### Targeting a given Young's modulus within crystals of space group P-6m2

To find a crystal with a Young's modulus of 38 GPa within 6 GPa among 13 crystals of space group P-6m2, candidates are calculated one after another with MACE-MPA-0 in MACE. The following table collects the volume per atom of each candidate from earlier calculations.

```
candidate   volume per atom (Å³)
Y4P2O3                      18.5
AlInP2                      22.5
Co6WMo                      11.6
AlGaIn2Se6                  25.2
KZn4BiO3                    19.3
In3Pd8Bi                    17.8
Li2SnPbO4                   14.6
ScHf4AlN2                   16.5
La2GaInNi8                  15.6
Ni3AgBi                     16.5
Al5Ni4Cu                    12.6
Lu2ScGaS6                   22.8
YAlN2                       14.3
```

Among crystals of space group P-6m2, a larger volume per atom mostly goes with a lower Young's modulus, according to earlier results. The search uses this trend to pick the next candidate.

The first candidate is AlInP2, with a Young's modulus of 68 GPa. This is too high, so a crystal with a larger volume per atom is next: Lu2ScGaS6, with 22.8 Å³. It gives 62 GPa. With the result above the target, the search moves to a larger volume per atom and takes AlGaIn2Se6 (25.2 Å³), which gives 38 GPa. This is the crystal that matches 38 GPa, found after three runs.